**Biaxial strain in the (0001) plane as a means of setting the strain normal to the plane of Zr2CN (R-3m)**

Using UPET 0.3.1 at the PET-OMAD-S level, we search for the biaxial strain in the (0001) plane at which the strain normal to the plane of Zr2CN (R-3m) equals 0.51 % within 0.10 %. Runs could be performed exclusively at -1.5, -0.75, +0.75 and +1.5 %, and no intermediate settings were considered.

A first calculation is made at -1.5 %, giving 1.13 %. The value obtained so far is too high. Since a crystal that is stretched in a plane usually gets thinner across it, the next run used -0.75 %, which gave 0.57 %. With this result inside the tolerance, the search is complete after two runs in total.